For InSe (R3m), the goal is a volume per atom of 30.32 Å³ within 0.03 Å³, and the strain along [11-20] under uniaxial stress that gives it is sought through PBE+D3 calculations in CP2K. Runs are possible at -2, 0, +1 and +2 % only, so the answer has to be one of these settings.

The first run, at 0 %, gives 30.18 Å³. So far the result is too low, and because stretching a crystal usually gives it more volume, the search moves to +2 %. There the calculation gives 30.42 Å³. Drawing a straight line through the last two results puts the target at about +1.2 %. Of the available settings, +1 % is nearest, and it gives 30.31 Å³. With this value inside the tolerance, the search stops after three runs.